Among 12 crystals that contain sulfur, we seek an effective hole mass of 2.2 mₑ, allowing a deviation of 0.1 mₑ. Calculations with PBEsol in the unnamed plane-wave code proceed one candidate at a time.

The following table gives, for every candidate, the minimum direct gap known from earlier calculations.

\begin{tabular}{lr}
\hline
candidate & minimum direct gap (eV) \\
\hline
MgPb2S3 (P-3m1) & 0.71 \\
Cd10Se9S (Cm) & 0.50 \\
Zn2GaCuS4 (I-42m) & 1.28 \\
Zn5Te2S3 (C2) & 1.48 \\
SrSO3 (P2\_1/m) & 4.32 \\
In2S3 (Cc) & 1.53 \\
SrCu2S2 (I4/mmm) & 1.00 \\
Mg3Zn3SeS5 (P3m1) & 1.81 \\
NaLiIn4Ag2S8 (C2) & 1.10 \\
LuAgS2 (I4\_1/amd) & 2.40 \\
GaCu2BS4 (I-42m) & 0.67 \\
CaLa3As3S (P-6m2) & 0.78 \\
\hline
\end{tabular}

The choice of candidates draws on earlier results for crystals that contain sulfur: within this group, a larger effective hole mass mostly accompanies a larger minimum direct gap.

The search starts with GaCu2BS4. Its effective hole mass is 0.4 mₑ. We are below the target and move to SrSO3, whose minimum direct gap of 4.32 eV is larger. This gives 2.2 mₑ. This is the crystal the search looks for, and the search ends after two runs.